Finding the biaxial strain in the (001) plane that gave ZrTi3Si3Ge (Pm) a set volume per atom

The question was at which biaxial strain in the (001) plane the volume per atom of ZrTi3Si3Ge (Pm) came to 15.96 Å³, within 0.03 Å³. This was answered by PBE calculations in SIESTA. Only the settings -1.6, -0.8, 0, +0.8 and +1.6 % were available for runs.

The first run, at 0 %, gave 16.11 Å³. So far the result was too high. It is known that stretching a crystal usually gives it more volume. On that basis -0.8 % was chosen next. It gave 15.97 Å³. The result lay within the tolerance, so the search stopped there.